Band gap of SiGe3O8 (P2/m) as a function of share of Ge replaced by Sn

At which share of Ge replaced by Sn does SiGe3O8 (P2/m) have a band gap of 0.901 eV, within 0.010 eV? To be answered by optB88-vdW calculations in SIESTA. Relaxation was done separately, with PBE. Runs are available only at 0, 33.3, 66.7 and 100 %.

At 66.7 %: 0.930 eV. To see which way to go from a value that is too high, run at 33.3 %. It gives 1.188 eV. Reverse direction, to 100 %: 0.904 eV. That meets the tolerance. No further runs needed.